**Tuning the volume per atom of Ti3Ir (Pm-3n) by strain along [111] under uniaxial stress**

The question for Ti3Ir (Pm-3n) is which strain along [111] under uniaxial stress puts its volume per atom at 15.561 Å³, allowing 0.005 Å³ either way. We find out with PET-MAD-S 1.6 calculations in UPET 0.3.1. The settings available for the runs were -2.4, -1.6, -0.8 and 0 %, and no others.

At 0 %, the first calculation gives 15.653 Å³. The value so far is too high. Since stretching a crystal usually gives it more volume, the next setting should lie on the side that corrects this, so we try −0.8 %, which gives 15.618 Å³. The straight line through the last two points meets the target at roughly −2.10 %. At −2.4 %, the closest available setting, the result is 15.561 Å³. The result is within the tolerance, so the search is complete after three runs in total.